This search looked for the pressure that gave CoPt (P4/mmm) a lattice parameter a of 2.6499 Å, within 0.0009 Å. The lattice parameter a was calculated with PBEsol, using VASP. We were able to run the calculations at 0, 1.5, 3, 4.5 and 6 GPa and at no other settings.

A first run was made at 0 GPa. It gave 2.6571 Å. At this point the value was too high. From physics, pressure usually shortens the lattice parameters. Following this, 1.5 GPa was run next and gave 2.6527 Å.

A straight line through the last two runs reached the target at about 2.5 GPa. The nearest available setting was 3 GPa, which gave 2.6483 Å. In the end no available setting worked. The target, 2.6499 Å, was between the values from 1.5 GPa and 3 GPa, and both missed the tolerance. The best of these was 3 GPa at 2.6483 Å. A linear fit between the two results suggested about 2.5 GPa.